Which pressure gives ZnTe (zinc blende) a lattice parameter a of 6.18 Å, within 0.01 Å? Calculations with RPBE in Quantum ESPRESSO will tell us. Here the choice is fixed in advance: a run is possible at 0, 1, 2 and 4 GPa and at no other setting.

First we try 0 GPa, which gives 6.27 Å.

We are too high at this point. The physics helps here: pressure usually shortens the lattice parameters. So we move to 2 GPa, and that gives 6.17 Å.

That is within the tolerance, so we stop.